# Computational screening of crystals that contain nickel by density of states near the Fermi level

One at a time, 13 crystals that contain nickel are calculated with vdW-DF2 in SIESTA until one gives a density of states near the Fermi level of 1.18 states/eV per atom within 0.04 states/eV per atom. Geometry relaxation had been carried out with PBEsol before these calculations. Known values of mean atomic mass for all candidates are given in the following table.

| candidate | mean atomic mass (u) |
|---|---|
| MnFe2NiPt2 (P4/mmm) | 103 |
| YNi2Si2 (I4/mmm) | 52 |
| In2NiSnO6 (P-6m2) | 50 |
| NiAg2GeO4 (Pmm2) | 51 |
| MnFeNiPt (Pmmm) | 91 |
| TaNi3 (I4/mmm) | 89 |
| NiSi2 (fluorite) | 38 |
| Co4Ni (C2/m) | 59 |
| Fe2CoNi (Pmmm) | 57 |
| CoNiRu (P2_1/m) | 73 |
| Ni2B (I4/mcm) | 43 |
| CoNiPd (P3m1) | 75 |
| NiSi (Pmmn) | 43 |

Among crystals that contain nickel, a higher mean atomic mass has mostly gone with a higher density of states near the Fermi level in earlier results. The choice of candidates follows this trend.

For NiSi2, the first candidate, the calculated density of states near the Fermi level is 0.28 states/eV per atom.

Since the value is too low, CoNiPd is tried next, having a higher mean atomic mass of 75 u. It yields 1.17 states/eV per atom.

Since this agrees with the target of 1.18 states/eV per atom, the search ends with this crystal.